## Target effective hole mass of YScAl2N4 (Pmm2) reached through the biaxial strain in the (100) plane

At which biaxial strain in the (100) plane does the effective hole mass of YScAl2N4 (Pmm2) come to 0.546 mₑ, within 0.005 mₑ? This is determined with LAK in VASP. All calculations were performed on structures relaxed with PBE. No settings other than -2.25, -1.5, -0.75 and 0 % were considered in the runs.

Starting at 0 %, a value of 0.441 mₑ is obtained. The first run was made at the extreme setting and gave a value that is too low, so only settings on one side remain. The next run, at -1.5 %, gives 0.497 mₑ.

A straight line through the last two runs reaches the target at about -2.81 %. The nearest available setting, -2.25 %, gives 0.549 mₑ. The target of 0.546 mₑ is met within the tolerance, and the search is stopped.